**Screening point defects in crystals that contain nitrogen for a prescribed substitution energy**

We search 8 point defects in crystals that contain nitrogen for a substitution energy of 3.610 eV, allowing a tolerance of 0.300 eV. Each candidate is treated individually with the unnamed code at the PBEsol level.

Previously calculated values of the change in volume per atom are available for all candidates and are reported in the table that follows.

```
candidate   crystal structure                      defect  change in volume (%)
TaWN2                    Pmm2  Sb-doped, cell of 32 atoms                 2.348
HfWN2                   P-6m2  Sn-doped, cell of 36 atoms                 1.125
Si3N4                  P6_3/m   C-doped, cell of 42 atoms                 0.949
Hf3Ge3N8                 Imm2   O-doped, cell of 28 atoms                −0.251
Si2N2O                 Cmc2_1  Cd-doped, cell of 40 atoms                 2.599
Zn2GaNO2               Cmc2_1  Ge-doped, cell of 36 atoms                 0.750
Zr3Hf2NbN6               P3m1  Ta-doped, cell of 48 atoms                −0.024
YSc2Ga2N5                R-3m  Al-doped, cell of 30 atoms                −0.608
```

Within point defects in crystals that contain nitrogen, a larger change in volume per atom has mostly been found together with a higher substitution energy in previous results, and this observation informs which candidate is examined next.

1. The first candidate is Al-doped YSc2Ga2N5, with a calculated substitution energy of −2.026 eV.
2. The result being too low, the search proceeds to Sn-doped HfWN2, whose change in volume per atom of 1.125 % is larger. It returns 3.934 eV.
3. Drawing a straight line through the last two points, the target corresponds to a change in volume per atom near 1.031 %. Of those left, C-doped Si3N4 is closest at 0.949 %, and its result is 3.743 eV.

This crystal is therefore the one sought, and the search ends after three runs.